In this part I wanted to find out at which biaxial strain in its plane the mean nearest-neighbour distance of GeS (single layer) reaches 2.3719 Å, within 0.0006 Å. To answer this I ran calculations with PBEsol in VASP. Runs were possible only at -1.2, 0, +1.2 and +2.4 %, so I had to choose from these values.

I began with a run at 0 %, which gave 2.3755 Å.

With the value too high and only one point so far, I needed a second run to see the trend. At +1.2 % I got 2.3720 Å. Because this result is within the tolerance of the target, I did not need any further runs.